We determine the biaxial strain in the (0001) plane for which the volume per atom of MgGeN2 (P3m1) equals 12.77 Å³ within 0.06 Å³, and we do so by running PBE+D3 calculations in VASP 6.6.1. Our runs are limited to the settings -3, -1.5, 0, +1.5 and +3 %.

We begin with a run at 0 %, which gives 12.21 Å³. The current value is too low, and stretching a crystal usually gives it more volume. The next setting is therefore +1.5 %. It returns 12.49 Å³. We fit a straight line to the last two runs and find the target at roughly +3.0 %. Running at +3 %, the nearest available setting, gives 12.77 Å³. This meets the target of 12.77 Å³ within the tolerance, and the search finishes after three runs.